Finding the biaxial strain in the (001) plane at which Ca2SeSO6 (Pmn2_1) reaches a target minimum direct gap

This search targets a minimum direct gap of 4.303 eV (within 0.004 eV) for Ca2SeSO6 (Pmn2_1) by varying the biaxial strain in the (001) plane. All runs use PBE in VASP. For this question I was limited to 0, +1.2, +2.4 and +3.6 %.

I start at 0 % and obtain 4.347 eV. I began at an extreme of the setting range and obtained a value above the target. That left settings on one side only, and I continued with +1.2 %, which yielded 4.330 eV. A linear estimate from the last two points gives about +3.1 %. I therefore run at +3.6 %, the nearest available setting, and get 4.267 eV. Following a straight line through the last two runs, the target should lie near +2.2 %. The nearest available setting, +2.4 %, gives 4.301 eV. The result agrees with 4.303 eV within the tolerance, which concluded the search. In total I made four runs.